The question is at which share of Pt replaced by Ir the Young's modulus of Pt (fcc) reaches 244 GPa, within 20 GPa. Calculations with PBEsol in VASP 6.6.1 answer it. Runs are available only at 0, 25, 50, 75 and 100 %.

At 75 %, the first run gives 485 GPa. This is above the target. A second run at 25 % is needed to see the trend. It gives 293 GPa. The result is closer but not yet there. A run further on, at 0 %, gives 184 GPa. No setting meets the target of 244 GPa. The two neighbouring settings 0 % and 25 % give results on either side of it. Both miss the tolerance. The best available setting is 25 %, which gives 293 GPa. Linear interpolation puts the target near 14 %.